We search 8 crystals that contain nitrogen for a density of 15.04 g/cm³, allowing 0.50 g/cm³. One candidate at a time is calculated with BLYP+D4 in the unnamed plane-wave code. For all candidates, the mean atomic mass is known in advance:

| candidate | structure | mean atomic mass (u) |
|---|---|---|
| TaN | rock salt | 97 |
| TaN | WC type | 97 |
| BN | P6_3/mmc | 12 |
| GaN | WC type | 42 |
| BN | wurtzite | 12 |
| LuN | rock salt | 94 |
| GaN | zinc blende | 42 |
| HfN | rock salt | 96 |

Among crystals that contain nitrogen, a higher mean atomic mass mostly goes with a higher density, as earlier results show. The search uses this to pick candidates. For the first candidate, LuN, the result is 11.74 g/cm³. This is too low, so the next candidate has a higher mean atomic mass: TaN (WC type), at 97 u. It gives 14.74 g/cm³. That meets the tolerance. The search ends here after two runs.